# The minimum direct gap of crystals of space group P3m1 that contain sulfur: locating a target value

Among 11 crystals of space group P3m1 that contain sulfur, one is to be found whose minimum direct gap equals 1.465 eV within a tolerance of 0.040 eV. The candidates are calculated one after another, with TPSS in VASP 6.6.1. The calculations were performed on structures previously relaxed with PBE+D3(BJ). The mean atomic mass of each candidate is already known and is listed below.

```
candidate	mean atomic mass (u)
GaTlSeS	96.28
Mo2Se3S	76.81
WMoSe2S2	83.64
Hf2Se3S	104.33
SnSeS	76.58
Ga4Se3S	68.48
In4Se3S	91.03
Ga3InSe2S2	68.26
In2SeS	85.17
Al4Se3S	47.11
SiSeS	46.37
```

The selection is guided by earlier results for crystals of space group P3m1 that contain sulfur, in which a higher mean atomic mass mostly accompanies a smaller minimum direct gap.

1. The first candidate chosen is SiSeS. Its minimum direct gap is calculated as 1.552 eV.
2. The value lies above the target. A candidate with a higher mean atomic mass is therefore needed, and Al4Se3S, with 47.11 u, is calculated, giving 2.562 eV.
3. Against expectation, Al4Se3S has taken the search further from the target. Thus the mean atomic mass alone does not decide the outcome, and further candidates must be tried. Since the result exceeds the target, the next candidate should have a higher mean atomic mass. WMoSe2S2 is chosen (83.64 u), and 1.450 eV is obtained.

Since the target of 1.465 eV is met within the tolerance, this crystal is taken as the answer.